The task is to find the biaxial strain in the (001) plane that brings the volume per atom of Fe2Ni4PdPt (Pmmm) to 11.664 Å³, within 0.020 Å³. Each run is a PBEsol calculation in VASP 6.6.1. Runs are available only at -2, -1, 0, +1 and +2 %.

The search starts at 0 %, which gives 11.866 Å³. So far the value is too high. We know that stretching a crystal usually gives it more volume. The search therefore moves to −1 %. The result is 11.761 Å³. The last two runs define a straight line. That line hits the target at roughly −1.9 %. The run at −2 %, the nearest setting, gives 11.652 Å³. That result is close enough to the target of 11.664 Å³. The search stops here.

Below, each run appears once, in the order in which it was made.

```
strain (%),volume per atom (Å³)
0,11.866
-1,11.761
-2,11.652
```